# Searching crystals that contain rubidium for one with the wanted formation energy

The question was which of 9 crystals that contain rubidium has a formation energy of -1.3012 eV/atom, to within 0.1000 eV/atom. I calculated the formation energy for one candidate at a time with RPBE in SIESTA 5.4.2.

The mean atomic mass of every candidate is already known and is listed below.

```
candidate	mean atomic mass (u)
Rb4CuPBr3 (P-6m2)	75.1
RbBa3 (P6_3/mmc)	124.4
Rb4CuSbBr3 (P-6m2)	85.2
CsRbPtCl6 (F-43m)	69.6
Rb5Ag3 (P3m1)	93.9
RbC8 (Fddd)	20.2
RbLaZr2O6 (P4/mmm)	50.3
RbLaHf2O6 (P4/mmm)	67.7
Rb5Au3 (P3m1)	127.3
```

I chose candidates with one trend in mind: in earlier results for crystals that contain rubidium, those with a higher mean atomic mass tend to have a higher formation energy.

Rb5Au3 was calculated first and gave a formation energy of -0.1048 eV/atom.

Since the result is above the target, I picked Rb4CuSbBr3, whose mean atomic mass is lower, at 85.2 u. It came out at -1.2038 eV/atom.

This crystal fits the target, so no further candidates needed checking.